## Finding the share of Cs replaced by Rb that sets the volume per atom of Cs2LiInCl6 (R-3m)

Here the share of Cs replaced by Rb is varied until the volume per atom of Cs2LiInCl6 (R-3m) lies within 0.06 Å³ of 27.05 Å³. Every run uses PBEsol and the program VASP. We are restricted to the settings 0, 25, 50, 75 and 100 %, since runs are possible at these and at no others.

A first calculation at 100 % yields 26.15 Å³. With the first run made at a limit of the range and its value too low, settings on only one side are left for consideration. 50 % is selected next. The result is 26.79 Å³. From a linear estimate, about 30 % should hit the target. The closest available setting is 25 %, and its result is 27.08 Å³. This lies within the tolerance, so we are finished after three runs.